The aim is to identify which of 10 crystals that contain germanium has a density of states near the Fermi level of 0.13 states/eV per atom, within 0.01 states/eV per atom. The density of states near the Fermi level is calculated for one candidate at a time, using LDA in GPAW. The atomic positions and cell parameters were fixed at the result of a preceding relaxation with r2SCAN+rVV10. The mean atomic mass is already known for each candidate and is listed in the following table.

| candidate | structure | mean atomic mass (u) |
|---|---|---|
| GePb3C4 | Pmm2 | 92.78 |
| Mg2CdGeS4 | Cm | 45.24 |
| Ge2PbC | P3m1 | 91.12 |
| InGe2SbTe5 | P3m1 | 113.32 |
| Ga2Ge2S5 | P-3m1 | 49.45 |
| HfSi3Ge2C2 | P3m1 | 54.00 |
| TlGeTe3 | P-31m | 131.96 |
| GaGe2SbTe5 | P3m1 | 108.30 |
| ZnGeSe2 | P4mm | 73.99 |
| GaGeTe3 | P-31m | 105.03 |

Earlier results for crystals that contain germanium show that those with a higher mean atomic mass mostly have a higher density of states near the Fermi level. This relation is used to guide the choice of candidates.

For Mg2CdGeS4, the first crystal considered, the calculation gives 0.03 states/eV per atom.

Being below the target, this result points to a crystal with a higher mean atomic mass. ZnGeSe2, whose mean atomic mass is 73.99 u, gives 0.25 states/eV per atom.

From the last two results, a linear estimate indicates a mean atomic mass of approximately 58.31 u. The next candidate is therefore HfSi3Ge2C2 (54.00 u), with the result 0.30 states/eV per atom.

Contrary to expectation, the result for HfSi3Ge2C2 is further from the target. The mean atomic mass alone does not account for the behaviour, and the search continues. As the result is too high, a candidate with a lower mean atomic mass is taken next. For Ga2Ge2S5 (49.45 u), the calculation gives 0.12 states/eV per atom.

With this result the search is complete after four runs. The crystal matches 0.13 states/eV per atom within the tolerance.